# Tuning of Zr2HfTi2N5 (Immm) toward a target in-plane stress by means of the biaxial strain in the (001) plane

The aim is to identify the biaxial strain in the (001) plane for which the in-plane stress of Zr2HfTi2N5 (Immm) equals 2.3 GPa to within 0.5 GPa. This is addressed by calculations with UPET 0.3.1 at the PET-OMat-S level. The set of settings for which runs are possible is limited to -1, -0.5, +0.5 and +1 %.

The search is started at -0.5 %, which yields -2.4 GPa. It is known that more stretching needs more tensile stress. With the value so far too low, +1 % was therefore calculated next, giving 4.4 GPa. Assuming a linear dependence between the last two points, the target would be reached at about +0.54 %. At +0.5 %, the nearest setting available, 2.3 GPa is obtained. The target value, 2.3 GPa, is thus reached within the tolerance, and the search was stopped.